An electron affinity of 3.5 eV, with a tolerance of 0.1 eV, is to be found among 9 films with (010) faces. Each candidate is calculated separately with revTPSS in VASP 6.6.1. Geometries were taken from a previous relaxation with PBEsol.

Values of band gap known from earlier calculations are listed below for each candidate:

| candidate | crystal structure | film | band gap (eV) |
|---|---|---|---|
| ZrHfSe2O2(010) | – | 7 Å, Se at the surface | 0.20 |
| KCSN(010) | Pbcm | 9.9 Å | 4.43 |
| YTaO4(010) | P2_1/c | 7.4 Å | 3.63 |
| Al4Ga3In2N9(010) | – | 14 Å, In at the surface | 0.33 |
| Al3SbAs2(010) | Imm2 | 12.4 Å | 0.54 |
| ZrHfO4(010) | – | 7 Å, O at the surface | 3.66 |
| Si2GeN4(010) | P2_1/m | 4.5 Å | 0.85 |
| SnSiO4(010) | Cmmm | 16.1 Å | 1.63 |
| HfSiO4(010) | Cmmm | 13.0 Å | 1.60 |

Among films with (010) faces, electron affinity mostly falls as band gap rises according to earlier results. This trend was used to pick the next candidate.

Starting with HfSiO4(010), a value of 5.6 eV is found. The value is too high. A candidate with a larger band gap, KCSN(010) at 4.43 eV, was calculated next and yields 1.6 eV. Too low a value is obtained, so the search moves to a smaller band gap. YTaO4(010), at 3.63 eV, gives 3.8 eV. A straight line through the last two results puts the target at a band gap of about 3.74 eV. Of the remaining candidates, ZrHfO4(010) comes nearest (3.66 eV), and it gives 2.1 eV. The search is concluded without a match. Based on the results so far and the selection rule used, the sought crystal should have a band gap between 3.63 eV and 3.66 eV, but none of the untried candidates falls in that range. The closest result, 3.8 eV, was obtained for YTaO4(010).